# Searching crystals that contain tungsten for a chosen transverse speed of sound

The question is which of 9 crystals that contain tungsten has a transverse speed of sound of 3.93 km/s, within 0.07 km/s. The transverse speed of sound is calculated for one candidate at a time with SevenNet-l3i5 in SevenNet.

Each candidate has a mean nearest-neighbour distance from earlier calculations. These values are collected in the table.

```
candidate          mean nearest-neighbour distance (Å)
Zr4TaNbW2C8 (P-1)                                 2.25
Ti2WMoC4 (C2/m)                                   2.17
TiWO5 (Pmn2_1)                                    1.84
Hf3Al2W3C4 (P3m1)                                 2.31
W3MoSi7Ge (Cm)                                    2.62
ZrTi2WO8 (Pmmm)                                   2.02
TaWMoAsP2 (Cm)                                    2.49
Al6CuW (P4/mmm)                                   2.74
Ti4W3MoSi8 (Pm)                                   2.49
```

Earlier results for crystals that contain tungsten show a trend. Those with a larger mean nearest-neighbour distance mostly have a lower transverse speed of sound. This guides the choice of candidate. The search starts with Ti2WMoC4. The result is 4.03 km/s. This is above the target. The next candidate should have a larger mean nearest-neighbour distance. The choice is Zr4TaNbW2C8 (2.25 Å), which gives 3.92 km/s. This result meets the target of 3.93 km/s. The search ends with this crystal.